Calculations in CP2K with LDA are used here. They should find the pressure at which InB7N8 (Cmm2) reaches a density of 3.76 g/cm³, within 0.02 g/cm³. Each run must use one of the listed settings. These are 0, 2, 4 and 8 GPa.

The first run, at 0 GPa, gives 3.29 g/cm³.

Here the result is too low. It is known that pressure raises the density. Following this, we try 4 GPa. It yields 3.58 g/cm³.

A straight line through the last two runs reaches the target near 6.5 GPa. The closest available setting is 8 GPa. It gives 3.77 g/cm³.

That is close enough to 3.76 g/cm³. The search stops after three runs.